Which pressure brings the minimum direct gap of Ge4Se3S (Pm) to 0.876 eV, give or take 0.010 eV? The calculations below, done with LDA in GPAW 26.7.0, settle it. For the structures themselves, a prior relaxation with rev-vdW-DF2 was used. Keep in mind that calculations could only be done for 0, 1, 2, 3 and 4 GPa.

A first run at 0 GPa yields 0.925 eV. With the first run at the end of the range already too high, the search could only move one way. Running 1 GPa gave 0.870 eV. With that, the target is met within tolerance and no further runs are needed. Between the runs, an interpolation puts exactly 0.876 eV at roughly 0.89 GPa.